Goal: a density of states near the Fermi level of 0.58 states/eV per atom, within 0.04 states/eV per atom. Candidates: 8 films that contain yttrium. Method: PBEsol in Quantum ESPRESSO, one candidate per run.

Earlier calculations give the mean nearest-neighbour distance of each candidate:

```
candidate     crystal structure                     film  mean nearest-neighbour distance (Å)
Y3AgAu(100)                   –   8 Å, Ag at the surface                               2.9103
YRu2Si2(100)             I4/mmm                    6.2 Å                               2.4872
LaY(0001)                     –  11 Å, La at the surface                               3.5037
Y2In(10-10)            P6_3/mmc                   13.8 Å                               3.1119
YSb(110)              rock salt                    8.7 Å                               2.9998
Y3AuPt(100)                   –   8 Å, Pt at the surface                               2.8275
YSc4N5(110)              I4/mmm                    9.1 Å                               2.1850
YNiC2(010)                 Amm2                    9.0 Å                               1.7885
```

For films that contain yttrium, a larger mean nearest-neighbour distance mostly means a higher density of states near the Fermi level. We use this to choose the next candidate. For LaY(0001), the first candidate, the density of states near the Fermi level is 1.89 states/eV per atom. Above the target. Next candidate: YSc4N5(110), with a smaller mean nearest-neighbour distance of 2.1850 Å. Result: 0.02 states/eV per atom. From a straight line through the two most recent points, a mean nearest-neighbour distance of about 2.5799 Å is expected to meet the target. Among those left, YRu2Si2(100) (2.4872 Å) is nearest, and its result is 0.67 states/eV per atom. The search ends here without a match. The results so far and the search rule place the wanted mean nearest-neighbour distance between 2.1850 Å and 2.4872 Å. No untried candidate falls in that range. The closest result is that of YRu2Si2(100), at 0.67 states/eV per atom.